### Screening crystals that contain zirconium for a target formation energy

Among 16 crystals that contain zirconium, a crystal with a formation energy of -0.400 eV/atom, within 0.100 eV/atom, was sought. Candidates were calculated one after another using MACE-MPA-0 in MACE.

Earlier calculations had already given mean nearest-neighbour distance for every candidate. These values are listed below.

| candidate | structure | mean nearest-neighbour distance (Å) |
|---|---|---|
| ZrW4C5 | P-6m2 | 2.200 |
| Zr3Si | P4_2/n | 2.758 |
| KLaZrTiO6 | I-4 | 2.123 |
| Zr10SiSb6As | P-31m | 2.841 |
| ZrTi5N6 | C2/m | 2.106 |
| Zr2ZnNi2Ge | Amm2 | 2.598 |
| ZrHfSi2S8 | I-4m2 | 2.213 |
| Zr2Ti2MoC5 | R3m | 2.226 |
| ZrNbC2 | P4/nmm | 2.260 |
| ZrHf3O8 | P4/mmm | 2.202 |
| ZrNb2CN2 | I4/mmm | 2.228 |
| ZrFe6Si3Ge3 | P3m1 | 2.451 |
| Zr2V3Ni | R-3m | 2.690 |
| Zr2SiC | Pmmn | 2.371 |
| Zr4TiSn3O16 | Pmm2 | 2.078 |
| ZrHf2MoN4 | Pmm2 | 2.220 |

The choice was guided by earlier results for crystals that contain zirconium: in most of them, a larger mean nearest-neighbour distance came with a higher formation energy.

The search began with ZrHfSi2S8, whose formation energy came out as -0.973 eV/atom. Since the last result fell short of the target, Zr2SiC was tried next, as its mean nearest-neighbour distance of 2.371 Å was larger. It gave -0.634 eV/atom. The last two results, joined by a straight line, suggested a mean nearest-neighbour distance of about 2.480 Å. The next run was therefore for ZrFe6Si3Ge3, at 2.451 Å, and gave -0.354 eV/atom. With a result within the tolerance around the target of -0.400 eV/atom, this crystal was taken as the match after three runs.